Finding the share of Nb replaced by V at which TaNb5N6 (P-62m) reaches a target formation energy

The goal is a formation energy of -1.286 eV/atom for TaNb5N6 (P-62m), within 0.002 eV/atom, by adjusting the share of Nb replaced by V. The runs below were done with PBEsol in VASP. The set of settings is fixed at 0, 20, 60, 80 and 100 %, and runs outside that set are not possible.

The first run, at 20 %, gives -1.320 eV/atom. The value is below the target. With only one point the direction is unknown, so I tried 60 % next, which gives -1.287 eV/atom. That falls within the tolerance around the target, which ends the search.